Runs with PBEsol in VASP 6.6.1 are used to find the biaxial strain in the (10-10) plane at which TaWN2 (P-6m2) reaches a volume per atom of 10.26 Å³. A deviation of up to 0.01 Å³ is accepted. Calculations are available only at -2.25, -1.5, -0.75 and 0 %.

At 0 %, the first run gives 10.36 Å³. A result that is too high calls for a change of setting. The change is chosen because stretching a crystal usually gives it more volume. -0.75 % is taken next. It yields 10.26 Å³. The target of 10.26 Å³ is reached within the tolerance. The search ends after two runs.